The task is to find the thickness of a film with (001) faces at which GeO2 (P4_12_12) has a mean nearest-neighbour distance of 1.726 Å, to within 0.001 Å. The calculations use PBEsol in VASP. Keep in mind that runs exist only for 5.4, 7.2, 9 and 10.8 Å, so the answer must be one of these settings.

At 9 Å, the starting point, the result is 1.722 Å.

The value is below the target. One run alone does not show the direction, so we try 7.2 Å next and obtain 1.714 Å.

The direction was wrong. A run on the opposite side, at 10.8 Å, gives 1.727 Å.

Since this lies within the tolerance, the search is finished.

For reference, the runs described in this section are listed below in the order they were performed.

| thickness (Å) | mean nearest-neighbour distance (Å) |
|---|---|
| 9 | 1.722 |
| 7.2 | 1.714 |
| 10.8 | 1.727 |